Searching crystals of space group C2/m for a wanted shear modulus

In this part we want to find which of 12 crystals of space group C2/m has a shear modulus of 163.0 GPa, within 6.0 GPa. The shear modulus is calculated for one candidate at a time with PET-OMAD-S in UPET. From earlier calculations we already know the formation energy for every candidate. These values are shown here:

```
candidate   formation energy (eV/atom)
Li4AlAgSn2                      -0.257
Cu2AuSn3                        -0.114
Na4AlAgSn2                      -0.129
Sc7InN8                         -1.800
ZrHf4C5                         -0.994
Mg3SbAs                         -0.478
K4AlAgSn2                       -0.147
Ta3Nb2C5                        -0.671
Zr3Ti2VC6                       -0.813
CsYAl8                          -0.026
BaZnPdAs2                       -0.690
TaW3Si8                         -0.453
```

To pick candidates, we used a trend from earlier results for crystals of space group C2/m. There, a higher formation energy mostly comes with a lower shear modulus. The first candidate is Ta3Nb2C5, and its shear modulus comes out as 146.8 GPa. This is too low, so next we tried a crystal with a lower formation energy: Zr3Ti2VC6, whose formation energy is -0.813 eV/atom. It gives 163.8 GPa. Since this is within the tolerance of the target, we can stop here.